Here the density of AlSb (zinc blende) should come out at 4.065 g/cm³, within 0.020 g/cm³. The unknown is the biaxial strain in the (110) plane. We search for it with PBEsol runs in GPAW. Bear in mind that the runs are limited to -3, -1.5, 0, +1.5 and +3 %.

At 0 %, the starting point, the value is 4.243 g/cm³.

The result so far is too high. Physics gives a guide here: stretching a crystal usually lowers its density. Following it, we choose +1.5 % and obtain 4.157 g/cm³.

On a straight line through the last two results, the target lies at about +3.1 %. At +3 %, the nearest available setting, we get 4.069 g/cm³.

The result of 4.069 g/cm³ at +3 % is within tolerance. That took three runs in all.